**Finding the pressure that gives Na2WO4 (spinel) a set lattice parameter a**

At which pressure does the lattice parameter a of Na2WO4 (spinel) come to 8.514 Å, within 0.030 Å? We find out with PET-OMAD-S in UPET. Only a fixed set of settings is available: 0, 5, 10 and 20 GPa.

The search starts at 5 GPa, with a result of 8.901 Å. Here pressure usually shortens the lattice parameters. Our result is too high, so 10 GPa is the sensible next step. It yields 8.744 Å. The last two runs give a linear estimate of about 17.3 GPa. We choose 20 GPa, the closest setting, and find 8.519 Å. That is close enough to 8.514 Å, and we stop here after three runs.